## Adjusting the biaxial strain in the (10-10) plane to set the density of AlCuO2 (P6_3/mmc)

Calculations with HSEsol in the unnamed code were made to find at which biaxial strain in the (10-10) plane the density of AlCuO2 (P6_3/mmc) would come to 5.283 g/cm³, with a tolerance of 0.009 g/cm³. Calculations could be performed at -0.8, 0, +0.8 and +1.6 %, and at these settings alone.

A first run was made at +1.6 %. It gave 5.107 g/cm³. So far the result had been too low. It is known that stretching a crystal usually lowers its density. The search therefore moved to +0.8 %, and this gave 5.167 g/cm³. A linear estimate from the last two runs placed the target near −0.75 %. The run was made at the nearest available setting, −0.8 %, and gave 5.289 g/cm³. Since the value was within the tolerance, the search concluded, having required three runs in all.